We determine the biaxial strain in the (001) plane at which TiRh2W (P4/mmm) has a volume per atom of 15.103 Å³. The tolerance is 0.020 Å³. Calculations use PBE as implemented in CP2K 2026.2. Calculations are available only at -0.8, 0, +0.8 and +1.6 %.

Our first run uses 0 % and returns 14.966 Å³. The current result is too low. It is known that stretching a crystal usually gives it more volume. This points to +1.6 %, which yields 15.223 Å³.

We draw a straight line through the last two results. It reaches the target at about +0.85 %. At +0.8 %, the nearest option, we obtain 15.096 Å³. This is within the tolerance, so no further run is needed.